At which biaxial strain in the (001) plane does the minimum direct gap of Ga5As4P (I-4) come to 0.55 eV, within 0.02 eV? PBE+D3(BJ) calculations in GPAW 26.7.0 were used to find out. The structures were not relaxed in these runs. They had been relaxed earlier with PBE. The available runs covered -1.5, -0.75, 0, +0.75 and +1.5 %, and nothing in between or beyond.

At +0.75 %, the initial run yielded 0.36 eV. The result fell short of the target, and a single run did not show which way to go. A second run at -0.75 % gave 0.51 eV. The last two runs, joined by a straight line, indicated about -1.15 %. At -1.5 %, the closest available, the result was 0.55 eV. The result met the target of 0.55 eV within the tolerance, so no further runs were made.